The aim was a density of 9.72 g/cm³ for In2Ni3Bi2 (C2/m), with a tolerance of 0.02 g/cm³, reached by varying the biaxial strain in the (100) plane. All runs were done in VASP at the r2SCAN level. Runs were available for 0, +1.5, +3 and +4.5 %, and only for these.

A first run was made at 0 %. It gave 9.98 g/cm³. The result up to this point was too high, and stretching a crystal usually lowers its density. The search accordingly moved to +1.5 %, where the value was 9.85 g/cm³. The straight line through the last two points crossed the target at about +3.0 %. At +3 %, the nearest setting, the result was 9.72 g/cm³. Since this met the target within the tolerance, the search was complete after three runs.